Question: at which biaxial strain in the (111) plane does the volume per atom of ZnTe (zinc blende) reach 29.198 Å³, within 0.050 Å³? Calculations with r2SCAN in VASP answer it. Runs are possible only at 0, +0.75, +1.5 and +2.25 %.

A run at 0 % opens the search with 28.546 Å³.

Because stretching a crystal usually gives it more volume, a value that is too low calls for a step toward +0.75 %. That run yields 28.857 Å³.

A straight line through the last two runs reaches the target near +1.57 %. The nearest available setting is +1.5 %, which gives 29.170 Å³.

With this result inside the tolerance, the search ends. It takes three runs in all.